Out of 11 crystals that contain mercury, one with a volume per atom of 34.012 Å³ is sought, within 0.800 Å³. Each candidate is calculated in turn with rev-vdW-DF2 in CP2K 2026.2.

The mean atomic mass of every candidate is known beforehand:

| candidate | structure | mean atomic mass (u) |
|---|---|---|
| HgSiB2C | Pmn2_1 | 52.46 |
| CdHgS2 | P3m1 | 94.28 |
| Cd3HgTe2S2 | P3m1 | 107.14 |
| Hg2TeSe | R3m | 151.94 |
| HgAsI2N | Amm2 | 108.66 |
| CdHg4S5 | I-4m2 | 107.51 |
| Hg4Se3S | P-43m | 133.92 |
| HgZnTe2 | R3m | 130.29 |
| Na4HgP2 | R-3m | 50.64 |
| HgGeB2C | Pmn2_1 | 61.37 |
| HgSbI2N | Amm2 | 118.03 |

The search relies on a trend seen in earlier results for crystals that contain mercury. Those with a higher mean atomic mass mostly have a larger volume per atom.

1. HgSiB2C is calculated first. The result is 13.777 Å³.
2. That is too low, so the next candidate has a higher mean atomic mass: Hg2TeSe, with 151.94 u. It gives 33.782 Å³.

This crystal meets the target, which ends the search after two runs.